# Setting the mean nearest-neighbour distance of Si6GeC5 (Cm) through the choice of biaxial strain in the (010) plane

For Si6GeC5 (Cm), the biaxial strain in the (010) plane giving a mean nearest-neighbour distance of 1.897 Å within 0.002 Å is located with PBEsol calculations in GPAW. Runs exist for -4.5, -3, -1.5 and 0 % and for no other setting.

Starting at 0 %, the result is 1.928 Å. The current value is too high, and stretching a crystal usually moves its atoms apart. Accordingly, −1.5 % is tried next and yields 1.913 Å. From a straight line through the last two results, the target lies at about −3.1 %. We run at −3 %, the nearest setting available, and obtain 1.898 Å. This is within tolerance of the target, and the search ends.